Target: an ionisation energy of 4.85 eV, within 0.04 eV. Candidates: 11 films that contain indium. Each is calculated in turn with PBE, using Quantum ESPRESSO.

Table: band gap for each candidate, from earlier calculations.

| candidate | crystal structure | film | band gap (eV) |
|---|---|---|---|
| MgGaInO4(11-20) | R3m | 8.5 Å | 1.7 |
| In2Se3(100) | Imm2 | 10.4 Å | 1.1 |
| Ga2In3As4P(11-20) | R3m | 8.4 Å | 1.0 |
| InAlN2(11-20) | R3m | 10.0 Å | 0.8 |
| Y2ScInN4(11-20) | R-3m | 8.5 Å | 0.5 |
| Ga4InSb5(11-20) | R3m | 4.5 Å | 1.0 |
| AlGaInP3(010) | Imm2 | 6.0 Å | 0.5 |
| AlGaInAs3(010) | Cm | 8.3 Å | 1.2 |
| InAs(110) | zinc blende | 10.9 Å | 0.6 |
| Al2InP3(100) | Cmc2_1 | 6.0 Å | 1.3 |
| Ga2In3As3P2(11-20) | R3m | 6.3 Å | 0.6 |

Earlier results for films that contain indium show that those with a larger band gap mostly have a higher ionisation energy. This guides the choice.

1. The first candidate is InAlN2(11-20). Its ionisation energy comes out as 5.17 eV.
2. The value exceeds the target, so the choice moves to a smaller band gap. InAs(110) (0.6 eV) gives 4.84 eV.

This matches the target of 4.85 eV, so this crystal is the one sought. The search ends after two runs.